The question addressed here is at which strain along [001] under uniaxial stress the mean nearest-neighbour distance of Ba2ZrTiO6 (P4/mmm) comes to 2.204 Å within 0.001 Å. Calculations with PET-OMat-S in UPET provide the answer. Runs can be carried out at 0, +1, +2 and +3 %, and at no other setting.

The search begins at 0 %, where the result is 2.199 Å.

Physical reasoning fixes the next step. The present value is too low, and stretching a crystal usually moves its atoms apart, so the search continues with +1 %, giving 2.204 Å.

This satisfies the tolerance, which concludes the search.